Among 11 crystals that contain germanium, a crystal with a band gap of 2.627 eV (tolerance 0.100 eV) is sought. Candidates are calculated one after the other with PBEsol using SIESTA. All crystal structures had first been relaxed with r2SCAN before the values were calculated. The mean atomic mass of each candidate is already known and is listed below.

| candidate | structure | mean atomic mass (u) |
|---|---|---|
| Si7Ge | R3m | 33.7 |
| TaPtGe | P4/nmm | 149.6 |
| AlCo4Si3Ge4 | I-42m | 53.1 |
| Ge3N4 | I-43d | 39.1 |
| Si3Ge | P2/m | 39.2 |
| TaPdGe | P4/nmm | 120.0 |
| Ge5SnC6 | Cm | 46.2 |
| Ga2SiGeO7 | Cm | 32.0 |
| ZrSi2GeO8 | C2 | 29.0 |
| SiGeO4 | I4_1md | 27.5 |
| Ni4Pt3SiGe3 | P3m1 | 96.9 |

The choice is guided by earlier results for crystals that contain germanium, in which the band gap is mostly smaller where the mean atomic mass is higher.

1. The first crystal calculated is Ge3N4, with a band gap of 1.952 eV.
2. The value falls short of the target. Next, SiGeO4 is chosen for its lower mean atomic mass (27.5 u), and 2.940 eV is obtained.
3. A straight line through the last two results puts the target at a mean atomic mass of about 31.2 u. Of the candidates left, Ga2SiGeO7 comes nearest, at 32.0 u. It gives 2.695 eV.

The search is ended here, since this crystal is the one sought. It was found after three runs.